Adjusting biaxial strain in the (0001) plane to reach a chosen density in ScAl2BiO6 (R3)

For ScAl2BiO6 (R3), I searched for the biaxial strain in the (0001) plane that brings the density to 6.186 g/cm³ ± 0.010 g/cm³. All runs used r2SCAN in VASP. In this setup, runs are possible only at 0, +1, +2 and +3 %.

The first run, at +1 %, gave 6.370 g/cm³. So far the result is too high. It is known that stretching a crystal usually lowers its density. On that basis I continued with +3 %, which gave 6.192 g/cm³. The result lies within the tolerance of the target, so no further runs are needed.